Among 12 crystals of space group Cmc2_1, one is sought whose band gap is 1.38 eV within 0.20 eV. Calculations with r2SCAN in GPAW are run on one candidate after another.

From earlier calculations, we already know the mean nearest-neighbour distance of every candidate. The table lists them.

```
candidate  mean nearest-neighbour distance (Å)
Cs2Se3                                   2.867
Cs2S3                                    2.636
Ga2InAs3                                 2.487
La3AlO6                                  2.069
LaY2AlO6                                 2.003
Li2GeS3                                  2.270
MoP2                                     2.270
Si3Ge2C                                  2.078
Pt4Si3Ge                                 2.429
Cs2Te3                                   3.213
Ge2N2O                                   1.792
BaSrCuP2                                 2.646
```

We can use a trend seen before in crystals of space group Cmc2_1: a larger mean nearest-neighbour distance mostly comes with a smaller band gap. It points to the next candidate.

We start with BaSrCuP2 and get 0.00 eV. The value falls short, so we pick MoP2, with a smaller mean nearest-neighbour distance of 2.270 Å. Its result is 0.00 eV. The last result sits below the target. Next comes LaY2AlO6, with its smaller mean nearest-neighbour distance of 2.003 Å, and it gives 5.04 eV. The result is too high. We move to Si3Ge2C, whose mean nearest-neighbour distance is larger at 2.078 Å, and get 1.08 eV. The result is too low. We move to La3AlO6, whose mean nearest-neighbour distance is smaller at 2.069 Å, and get 4.73 eV. The search stops here without a match. Going by the results so far and the rule behind the search, the crystal we want should have a mean nearest-neighbour distance between 2.069 Å and 2.078 Å, but none of the untried candidates falls in that range. The closest result was for Si3Ge2C, at 1.08 eV.